The pressure at which the band gap of AlInO3 (P6_3/mmc) reaches 2.489 eV, within 0.008 eV, is sought here by calculations with PW91 in Quantum ESPRESSO. The geometries used here had been obtained beforehand by relaxation with PBEsol. The settings considered here are restricted to 0, 1.5, 3 and 4.5 GPa.

An initial run is made at 0 GPa and results in 2.381 eV.

The first calculation used the setting at one end of the range and gave a value below the target. The search was accordingly restricted to the remaining side, where 3 GPa yielded 2.490 eV.

The result is therefore sufficiently close to the target of 2.489 eV, and no further runs were needed.

An exact value of 2.489 eV would correspond, by interpolation between the runs, to roughly 2.97 GPa.